This search looks for the pressure that gives Ta2Al (P4_2/mnm) a density of 13.10 g/cm³, within 0.03 g/cm³. Each run is a calculation with PBEsol in Quantum ESPRESSO 7.5. The calculations could be run only at 0, 2.5, 5, 7.5 and 10 GPa.

A first run at 7.5 GPa returns 13.41 g/cm³. The value stands too high at this point. Because pressure raises the density, the right move is clear. The search goes to 5 GPa. There it finds 13.25 g/cm³. Drawing a straight line through the last two results points to about 2.7 GPa. The closest setting we can use is 2.5 GPa. It gives 13.09 g/cm³. The value falls within the tolerance. With three runs, the search is complete.

Here are all the runs, in the order they were carried out.

| pressure (GPa) | density (g/cm³) |
|---|---|
| 7.5 | 13.41 |
| 5 | 13.25 |
| 2.5 | 13.09 |